**Finding the biaxial strain in the (001) plane at which SiSn3C4 (P-43m) reaches a set density**

Aim of these runs: find the biaxial strain in the (001) plane at which the density of SiSn3C4 (P-43m) comes to 5.91 g/cm³ within 0.01 g/cm³. Method: RPBE, program: SIESTA 5.4.2. Runs are possible at -0.5, 0, +0.5 and +1 % only, so I have to work with those points.

I start at +0.5 %, which gives 5.88 g/cm³. The value so far is too low. Since stretching a crystal usually lowers its density, I moved to 0 %, which gives 5.91 g/cm³. The result matches the target of 5.91 g/cm³ closely enough, so I end the search.